## The biaxial strain in the (110) plane at which CdSe (zinc blende) reaches a set maximum zone-centre phonon frequency without LO shift

At which biaxial strain in the (110) plane does the maximum zone-centre phonon frequency without LO shift of CdSe (zinc blende) come to 238.9 cm⁻¹, within 0.6 cm⁻¹? The search answers this with bond-order calculations in LAMMPS. Calculations are available only at -3, -2, -1 and 0 %.

The search starts at 0 %. The result is 226.5 cm⁻¹. The first run used an extreme setting. Its value was too low. Only settings on one side remain. The next run uses −1 %. It gives 230.7 cm⁻¹. A linear estimate gives about −3.0 %. The run is made at −3 %, as close as the settings allow. The result is 238.7 cm⁻¹. The tolerance is met. The search took three runs in total.